Which of the films with (010) faces that contain antimony has the wanted electron affinity

Among 12 films with (010) faces that contain antimony, one with an electron affinity of 4.014 eV, within 0.040 eV, is sought. Calculations with r2SCAN in VASP are run one candidate at a time.

For each candidate, earlier calculations provide the band gap. These values are given in the table.

| candidate | crystal structure | film | band gap (eV) |
|---|---|---|---|
| Ga3Sb2As(010) | Imm2 | 6.3 Å | 0.3 |
| GaIn4Sb3As2(010) | Cm | 6.7 Å | 0.5 |
| AlIn2Sb2As(010) | Imm2 | 6.6 Å | 0.5 |
| KSb2(010) | C2/m | 8.4 Å | 0.5 |
| AlIn2SbAs2(010) | Imm2 | 6.4 Å | 0.2 |
| In3SbP2(010) | Imm2 | 19.3 Å | 0.6 |
| Ga2In2SbAs3(010) | Cm | 4.2 Å | 1.8 |
| Al2Ga3InSb6(010) | Cm | 13.1 Å | 0.8 |
| GaIn2SbAs2(010) | Cm | 8.6 Å | 1.2 |
| Al5GaSb6(010) | Cm | 13.2 Å | 0.9 |
| Al3Ga3Sb2As3P(010) | Cm | 12.3 Å | 1.1 |
| AgSbSe(010) | Pnma | 6.4 Å | 1.0 |

For films with (010) faces that contain antimony, earlier results link the band gap and the electron affinity. A larger band gap mostly means a smaller electron affinity. The choice of candidates follows this rule.

1. We start with AlIn2SbAs2(010), which gives 4.630 eV.
2. The value exceeds the target. Al5GaSb6(010), whose band gap is larger at 0.9 eV, is calculated next. It gives 4.051 eV.

The result is close enough to the target of 4.014 eV. This crystal is the answer, found after two runs.